Our target is a band gap of 2.95 eV, with a tolerance of 0.10 eV. The candidates are 16 crystals of space group P2_1/c. We compute their band gaps one by one with PBE in GPAW. The crystal structures were relaxed beforehand with r2SCAN.

For all candidates, the mean atomic mass is known in advance. The values are as follows.

```
candidate  mean atomic mass (u)
TaNO                         70
AuTeI                       150
CuP2                         42
Ba2TaBiO6                    76
LaYAl2O6                     38
ZrS2                         52
ZrSe2                        83
K2SnCl6                      46
K2TiCl6                      38
LuYAl2O6                     41
PbSe2O5                      56
Bi2O3                        93
K2TeCl6                      46
Ag2Te                       114
GeS2O6                       26
Na3LuF6                      36
```

Among crystals of space group P2_1/c, a higher mean atomic mass mostly goes with a smaller band gap. This is known from earlier results. It helps us choose the next candidate.

First we take CuP2. Its band gap is 0.83 eV.

This is too low. So we choose a crystal with a lower mean atomic mass: GeS2O6, with 26 u. It gives 3.17 eV.

From the last two points, a straight line predicts a mean atomic mass of roughly 28 u. The nearest remaining crystal is Na3LuF6, with 36 u. It yields 5.80 eV.

The result for Na3LuF6 moved away from the target. This goes against the rule of thumb. Clearly the mean atomic mass is not all that counts. We continue the search. We are above the target. We therefore move to a higher mean atomic mass. The candidate LuYAl2O6 has 41 u and gives 2.94 eV.

The tolerance is met. We have found the crystal after four runs.